# Selecting among crystals that contain oxygen by electronic permittivity

The question is which of 12 crystals that contain oxygen has an electronic permittivity of 4.653, within 0.080. The electronic permittivity is calculated with LDA in VASP, for one candidate at a time. Earlier calculations give the band gap for every candidate. They are listed below.

| candidate | band gap (eV) |
|---|---|
| Ba2ZrPbO6 (Fm-3m) | 2.6 |
| SrZrO3 (cubic perovskite) | 3.3 |
| BaSrZrTiO6 (F-43m) | 2.4 |
| ScAlO3 (R-3c) | 4.0 |
| ZrGeO4 (Cmmm) | 1.4 |
| Li2SiO3 (Cmc2_1) | 5.4 |
| HfSiO4 (I-4m2) | 4.0 |
| ScAlO3 (R32) | 4.3 |
| TaNbB2O8 (I-4m2) | 3.1 |
| SnPbBi2O6 (R3) | 2.0 |
| NbAlO4 (Cmmm) | 1.4 |
| CeO2 (I4_1/amd) | 1.7 |

Earlier work on crystals that contain oxygen gives a rule. A larger band gap mostly means a lower electronic permittivity. The search follows this rule.

1. The first candidate is ScAlO3 (R32). Its electronic permittivity comes out as 4.133.
2. This is too low. So the next candidate should have a smaller band gap. It is ScAlO3 (R-3c), with a band gap of 4.0 eV. It gives 4.616.

So this crystal meets the target of 4.653. The search stops.